Matching a wanted minimum direct gap within crystals of space group Cm

r2SCAN calculations in VASP 6.6.1, one candidate at a time, seek a minimum direct gap of 0.735 eV (within 0.100 eV) among 10 crystals of space group Cm. For each candidate, the volume per atom from earlier calculations is as follows.

```
candidate	volume per atom (Å³)
Ge5Te3SeS	25.82
Mg2ZnCdSeS3	23.27
Ge8Te5Se3	26.34
Rb3TaNb2O9	13.73
Ge2Bi2S5	25.43
Mg2SiSnO6	11.58
Bi3SbTe3Se3	32.76
Mg2Cd2Te3Se	32.64
AlGa2As3	22.80
Ag2HgSiTe3Se	30.07
```

Among crystals of space group Cm, those with a larger volume per atom have mostly had a smaller minimum direct gap in earlier results, and the choice of candidates follows this.

The first candidate is Rb3TaNb2O9, with a minimum direct gap of 2.976 eV. The result is too high, so Ag2HgSiTe3Se follows, with a larger volume per atom of 30.07 Å³. It yields 0.448 eV. The last two results, joined by a straight line, reach the target at a volume per atom of about 28.21 Å³. Of the remaining crystals, Ge8Te5Se3 with 26.34 Å³ is closest. It gives 0.548 eV. The result is too low, so Ge2Bi2S5 follows, with a smaller volume per atom of 25.43 Å³. It yields 0.805 eV. The value falls inside the tolerance, so the search stops with this crystal.